Objective: identify which of 11 films with (10-10) faces has an ionisation energy of 3.4 eV, within 0.2 eV. The ionisation energy is calculated for one candidate at a time with HSE06@PBE in GPAW. The geometries are those obtained from an earlier relaxation with PBEsol. For each candidate, the band gap from earlier calculations is as follows.

```
candidate,crystal structure,film,band gap (eV)
Ga3As2P(10-10),P6_3mc,3.4 Å,2.6
BeO(10-10),wurtzite,4.7 Å,7.1
LuF3(10-10),P-3m1,16.5 Å,9.8
BaSr2O3(10-10),P-3m1,6.4 Å,1.5
MgZnO2(10-10),R-3m,4.3 Å,2.5
Zn4Se3S(10-10),–,"14 Å, S at the surface",2.8
ZrSiC2(10-10),P6_3mc,8.6 Å,0.8
PbSnS2(10-10),R-3m,8.3 Å,0.9
AgCl(10-10),wurtzite,3.6 Å,3.3
CdHgS2(10-10),P6_3mc,3.6 Å,2.2
CaLiP(10-10),P-62m,12.0 Å,1.6
```

Earlier results for films with (10-10) faces show that those with a larger band gap mostly have a higher ionisation energy. This guides the choice of candidates. The first candidate is LuF3(10-10). Its ionisation energy is 11.4 eV. Above target. Selecting a smaller band gap: ZrSiC2(10-10), band gap 0.8 eV, result 3.4 eV. This crystal is the one sought, and the search ends.